We look for the biaxial strain in the (001) plane at which V2Cd2O7 (C2/m) has an effective electron mass of 1.562 mₑ, within 0.008 mₑ. The runs use PBE in GPAW 26.7.0. Runs can be carried out at -3.6, -2.4, -1.2 and 0 % and at no other setting.

The search begins at -1.2 %, where the value is 1.510 mₑ. Since the value is below the target and one run gives no direction, the next run is at 0 %. The result is 1.470 mₑ. From the last two runs, a straight line puts the target near -2.8 %. Taking the closest setting, -2.4 %, gives 1.559 mₑ. The tolerance is met, so no further run is needed.